Which biaxial strain in its plane gives BiSBr (single layer) a film height of 6.75 Å, to within 0.01 Å? Calculations with PBE in CP2K 2026.2 are used to find out. Consider only -1.5, -0.75, 0, +0.75 and +1.5 %, since runs at any other setting are not possible here.

The run at 0 % returns 6.69 Å. Since the value is too low and one run does not fix the direction, a second point is taken at +0.75 %. It gives 6.62 Å. The line through the two most recent results meets the target at roughly −0.64 %. Rounded to an available setting, this is −0.75 %, giving 6.75 Å. Since this agrees with the target 6.75 Å within the tolerance, the search stops here.